Among 10 crystals of space group P-31m that contain oxygen, one with a lattice parameter a of 4.8531 Å, within 0.0200 Å, is wanted. The calculations are done with SevenNet-l3i5 in SevenNet, candidate by candidate.

We already have the mean atomic mass for all candidates, as listed below.

```
candidate   mean atomic mass (u)
PbSb2O6                       61
ZnPbSb4O12                    53
SrPbSb4O12                    54
AlGaCu2O4                     36
PbAs2O6                       50
MgPbSb4O12                    51
CaPbSb4O12                    51
CoAs2O6                       34
AlInCu2O4                     42
CdPbSb4O12                    55
```

Earlier results for crystals of space group P-31m that contain oxygen show that those with a higher mean atomic mass mostly have a larger lattice parameter a. We use this to guide the choice of the next candidate. For MgPbSb4O12, the first candidate, the calculated lattice parameter a is 5.3120 Å. Too high. The next choice is CoAs2O6, with a lower mean atomic mass of 34 u, and it yields 4.8621 Å. That is close enough to 4.8531 Å, and the search among the crystals is complete.